### Biaxial strain in the (010) plane needed for the target band gap of Si2N2O (Cmc2_1)

The task is to find the biaxial strain in the (010) plane giving Si2N2O (Cmc2_1) a band gap of 4.950 eV, to within 0.040 eV. Runs are done with PBE+D4 in CP2K 2026.2. The available settings are limited to 0, +1.2, +2.4 and +3.6 %.

Starting at 0 % gives 5.865 eV.

Result of the first run: too high, at the end of the range of settings. The search therefore continues on the one remaining side, with +1.2 %, which gives 5.585 eV.

By a straight line through the last two points, the target lies near +3.9 %. At +3.6 %, the closest available, the result is 4.968 eV.

That lies within tolerance of the target of 4.950 eV. The search ends after three runs.